### Selecting from crystals that contain zirconium by formation energy

Our target is a formation energy of -0.7981 eV/atom, with a tolerance of 0.0400 eV/atom, somewhere among 12 crystals that contain zirconium. We calculate the candidates one by one with PET-OMat-S in UPET.

The following table gives the mean nearest-neighbour distance for each candidate, as obtained in earlier calculations.

```
candidate,structure,mean nearest-neighbour distance (Å)
ZrHf2TiN4,C2/m,2.215
SrZrPI,R3m,2.836
ZrNbSi2,P2_1/m,2.560
Zr2Si3Pb,C2/m,2.620
LiZrSiP,P4/nmm,2.564
Zr2TaNbC2N2,Pm,2.242
Zr2HfTiSi4Ge4,C2,2.666
YZr2Al3Ni3,Imm2,2.597
ZrHf2C2N,P2/m,2.296
YZr2InN4,Cmmm,2.324
Zr5Si3,I4/mcm,2.703
ZrHfS4,Pc,2.538
```

In earlier results for crystals that contain zirconium, the formation energy has mostly been higher where the mean nearest-neighbour distance is larger, so the mean nearest-neighbour distance serves as a guide for picking candidates.

Our first calculation, for Zr2TaNbC2N2, gives a formation energy of -1.1330 eV/atom.

That is too low, so the next candidate has a larger mean nearest-neighbour distance: YZr2InN4, with 2.324 Å. It gives -1.1869 eV/atom.

The result for YZr2InN4 does not follow the rule of thumb and moves away from the target. We keep in mind that the mean nearest-neighbour distance is not the only factor and go on. Since the value is too low, we pick ZrHfS4, whose mean nearest-neighbour distance is larger at 2.538 Å. The calculation gives -1.4459 eV/atom.

Here the rule of thumb fails: the result for ZrHfS4 lies further from the target. The mean nearest-neighbour distance is only part of the picture, and the search continues. Since the value is too low, we pick Zr5Si3, whose mean nearest-neighbour distance is larger at 2.703 Å. The calculation gives -0.8086 eV/atom.

We have found a match in Zr5Si3, at -0.8086 eV/atom, after four runs.